The task is to find the strain along [001] under uniaxial stress that gives Ge2Sn2Te3Se (Cm) a band gap of 0.430 eV. The result may differ from the target by 0.005 eV. Each run uses GLLB-SC in GPAW 26.7.0. The structures used here were not relaxed with the same method. Their relaxation had been done with r2SCAN. The available settings are limited to -1.5, -0.75, 0, +0.75 and +1.5 %.

The first run is at 0 %. It gives 0.462 eV. The result is above the target. A single run gives no direction. So a second run follows at +1.5 %, and it gives 0.402 eV. By a linear estimate, the target lies at about +0.80 %. We take the nearest available setting, +0.75 %. The result is 0.432 eV. The result lies within the tolerance. The search took three runs in total.